Among 13 crystals of space group I-4m2 that contain sulfur, I searched for one with a minimum direct gap of 1.4 eV, to within 0.1 eV, calculating candidates one by one with PBEsol in SIESTA.

Below is the formation energy of each candidate, taken from earlier calculations.

| candidate | formation energy (eV/atom) |
|---|---|
| Mg5TeS4 | −1.2781 |
| Zn2Cd3TeS4 | −0.6038 |
| LiZnInS2 | −0.7293 |
| Pb5TeS4 | −0.2963 |
| Cd5SeS4 | −0.6371 |
| Pb5SeS4 | −0.3447 |
| Cd5TeS4 | −0.5598 |
| Zn5SeS4 | −0.7692 |
| LiZnAgS2 | −0.4920 |
| Zn7Se2S5 | −0.7471 |
| Zn5TeS4 | −0.6110 |
| Mg4CdS5 | −1.2709 |
| Cd3TeS2 | −0.5099 |

For crystals of space group I-4m2 that contain sulfur, earlier results suggest that the minimum direct gap is mostly smaller when the formation energy is higher. I pick the next candidate with this in mind.

For Mg5TeS4, the first candidate, I get 2.0 eV. That is too high, so I take a crystal with a higher formation energy: Mg4CdS5, with −1.2709 eV/atom. It gives 2.7 eV. Mg4CdS5 did not behave as the rule of thumb predicts and moved the value away from the target. I conclude that the formation energy is not everything and continue. To bring the value down I go to a higher formation energy: LiZnInS2 at −0.7293 eV/atom gives 1.4 eV. So this is the one, found after three runs.